For CdSnO3 (C2/m), we ask which biaxial strain in the (010) plane gives a minimum direct gap of 0.380 eV, with a tolerance of 0.008 eV, and answer it with PBEsol runs in VASP 6.6.1. Runs can be performed at -1, 0, +1 and +2 %, but not at any intermediate setting.

A first run at 0 % gives 0.437 eV. The value is above the target. A second run at -1 % is needed to find the direction, and gives 0.479 eV.

Drawing a straight line through the latest two points puts the target near +1.4 %. At +1 %, the closest setting, the result is 0.382 eV. This is within the tolerance, so the search ends here after three runs.